### Screening of films that contain nitrogen for a given electron affinity

We screen 11 films that contain nitrogen for an electron affinity of 2.972 eV, with a tolerance of 0.090 eV. Each calculation uses r2SCAN in the unnamed code and treats a single candidate. Known values of the band gap, from earlier calculations, are listed for each candidate in the table.

| candidate | crystal structure | film | band gap (eV) |
|---|---|---|---|
| MgZn2N2(11-20) | P-3m1 | 6.6 Å | 0.98 |
| Al2PN(11-20) | P3m1 | 8.7 Å | 1.53 |
| LiSiNO(100) | Pca2_1 | 5.2 Å | 4.03 |
| YCN(010) | C2/m | 3.7 Å | 0.22 |
| LiGe2N3(110) | Cmc2_1 | 4.8 Å | 2.56 |
| CdSiN2(010) | Pna2_1 | 10.0 Å | 1.79 |
| Y2ScInN4(100) | I-4m2 | 12.0 Å | 1.58 |
| Si3As3N(0001) | P6_3/m | 5.7 Å | 1.21 |
| AlN(110) | zinc blende | 9.3 Å | 3.15 |
| AlGa4InN6(010) | Cm | 4.9 Å | 1.59 |
| NaLi2Sc3N3Cl3(010) | Cm | 5.0 Å | 2.50 |

Among films that contain nitrogen, those with a larger band gap mostly have a smaller electron affinity, according to earlier results. The search uses this trend. The first candidate is AlGa4InN6(010). Its electron affinity comes out as 4.299 eV. The value lies above the target, so we move to a larger band gap. AlN(110) has 3.15 eV and gives 2.677 eV. A straight line through the last two results puts the target at a band gap of about 2.87 eV. Among the remaining candidates, LiGe2N3(110) comes nearest, at 2.56 eV. It gives 2.980 eV. This crystal is therefore the one sought, and the search ends.